Candidates are taken from 15 crystals that contain germanium and calculated one by one with GPAW at the r2SCAN+D3(BJ) level, until one has an effective hole mass within 0.08 mₑ of 0.69 mₑ.

For each candidate, the band gap from earlier calculations is listed below.

| candidate | structure | band gap (eV) |
|---|---|---|
| Ge2H2O3 | R-3 | 4.93 |
| Al2GeSe | I-42d | 1.52 |
| GeSnO3 | C2/m | 0.82 |
| GeBiTe3 | P-31m | 0.51 |
| GeSn2Pb3P6 | P31m | 0.80 |
| GeSn3Se4S4 | P-3m1 | 0.41 |
| GeSnSe3S | P3m1 | 0.34 |
| GeSn2Se6 | P-31m | 0.63 |
| GeSnSe2S2 | C2/m | 0.46 |
| Ge2SnPb3P6 | P31m | 0.61 |
| Ge2CO2 | I-4m2 | 1.98 |
| GeSn2Se5S | Cm | 0.63 |
| Al2Ge4O11 | P-1 | 2.97 |
| GeBiTe3 | R-3 | 0.63 |
| Ge3SnSe4S4 | P1 | 1.82 |

Earlier results for crystals that contain germanium show that those with a larger band gap mostly have a larger effective hole mass. This guides the choice of candidates.

1. Candidate 1: GeBiTe3 (R-3), result 0.50 mₑ.
2. The result falls short of the target. The next choice, GeSnO3, has a larger band gap of 0.82 eV and gives 0.41 mₑ.
3. The result for GeSnO3 moved away from the target, contrary to the rule of thumb. Band gap is therefore not the only factor. Since the value is below the target, Ge3SnSe4S4 is chosen for its larger band gap (1.82 eV). Result: 0.57 mₑ.
4. A straight line through the last two results puts the target at a band gap of about 2.57 eV. Of the candidates left, Al2Ge4O11 comes nearest, at 2.97 eV, and it gives 3.27 mₑ.
5. Linear estimate from the last two results: band gap ≈ 1.87 eV. Nearest remaining candidate: Ge2CO2 (1.98 eV), result 0.65 mₑ.

Search complete: this crystal meets 0.69 mₑ.